Which of 16 crystals of space group R3m has a volume per atom of 28.37 Å³, to within 0.90 Å³? We calculate the volume per atom for one candidate at a time, using PET-MAD-S 1.6 in UPET 0.3.1.

The mean atomic mass is already known for every candidate and is listed in the table below.

| candidate | mean atomic mass (u) |
|---|---|
| LiCuBrCl | 46.46 |
| MgPbSe2 | 97.36 |
| HfTiBN | 62.79 |
| TiSn3TeS7 | 63.00 |
| Zn2SeS | 60.45 |
| HgCdTe2 | 142.05 |
| Al2GaInN4 | 36.82 |
| BaHfBiSb | 161.64 |
| HfTa2NbC4 | 85.17 |
| Al2Ga2As3P | 56.14 |
| Hg4PbTe4Se | 159.89 |
| AlInAs2 | 72.91 |
| ZnPtAs2 | 102.58 |
| SnC | 65.36 |
| CdPbSe2 | 119.39 |
| BaHfPt2Bi2 | 187.32 |

Among crystals of space group R3m, earlier results show that a higher mean atomic mass mostly goes with a larger volume per atom. This trend helps us decide which candidate to try next.

For HfTa2NbC4, our first candidate, the result is 11.45 Å³. Since the result is too low, we choose BaHfPt2Bi2, whose mean atomic mass of 187.32 u is higher. The calculation gives 27.78 Å³. With this result the search ends, since the crystal matches the target of 28.37 Å³.